Among 10 crystals of three elements, we want one with a band gap of 5.3 eV, give or take 0.2 eV. The calculations use GLLB-SC in GPAW 26.7.0 and treat one candidate per run. We did not relax the structures with the same method: that step was done with PBE. To guide the choice, here is the mean atomic mass of every candidate, known before the search.

<table>
<tr><th>candidate</th><th>structure</th><th>mean atomic mass (u)</th></tr>
<tr><td>CaPbS2</td><td>P4/mmm</td><td>78</td></tr>
<tr><td>MgSiAs2</td><td>Pna2_1</td><td>51</td></tr>
<tr><td>SiSn3O8</td><td>P2/m</td><td>43</td></tr>
<tr><td>Ge2SeS</td><td>Pmm2</td><td>64</td></tr>
<tr><td>Ca4ZnO5</td><td>I4/m</td><td>31</td></tr>
<tr><td>GaInTe2</td><td>I222</td><td>110</td></tr>
<tr><td>YGa3N4</td><td>Pm</td><td>44</td></tr>
<tr><td>Al5InSb6</td><td>P31m</td><td>82</td></tr>
<tr><td>HfSnO4</td><td>Cmmm</td><td>60</td></tr>
<tr><td>Cd2SeS</td><td>F-43m</td><td>84</td></tr>
</table>

In earlier results for crystals of three elements, the band gap has mostly been smaller where the mean atomic mass is higher, so the mean atomic mass serves as a guide for picking candidates. First up is Al5InSb6, with a result of 1.5 eV. Since the value is too low, we pick Ca4ZnO5, whose mean atomic mass is lower at 31 u. The calculation gives 5.4 eV. This crystal therefore meets the target of 5.3 eV, and the search is complete after two runs.